### The minimum direct gap of ScGaCu2O4 (P-3m1) as a function of pressure

The question addressed here is at which pressure the minimum direct gap of ScGaCu2O4 (P-3m1) equals 1.53 eV to within 0.02 eV. Calculations with PBE in GPAW are used to answer it. The available runs are restricted to the settings 0, 3, 6 and 12 GPa.

The first run, at 0 GPa, gives 1.32 eV.
Because the initial run was made at the extreme setting and its value was too low, the search could continue in one direction only. At 3 GPa the value is 1.44 eV.
A linear estimate from the last two runs places the target near 5.3 GPa. The closest setting available, 6 GPa, yields 1.54 eV.
The result agrees with the target of 1.53 eV within the tolerance, so no further run is needed.

All calculations are collected in the following table, in order of execution.

| pressure (GPa) | minimum direct gap (eV) |
|---|---|
| 0 | 1.32 |
| 3 | 1.44 |
| 6 | 1.54 |